This problem asks for the volume per atom that brings the pressure of Ti (fcc) to 1.2 GPa, within 0.5 GPa. Each run is an HSE06 calculation in VASP 6.6.1. The settings for which runs can be made are limited to 16.396, 17.064, 17.282, 17.4 and 17.735 Å³. Values between or beyond these cannot be calculated.

Starting at 16.396 Å³, the calculation gives 6.5 GPa. It is known that a smaller volume means a higher pressure. As the value so far is too high, the next setting lies on the side this indicates, and the run at 17.282 Å³ gives -0.6 GPa. A linear estimate from the last two results places the target at about 17.06 Å³. The closest setting available, 17.064 Å³, gives 1.1 GPa. The result agrees with the target of 1.2 GPa within the tolerance, so the search is complete after three runs.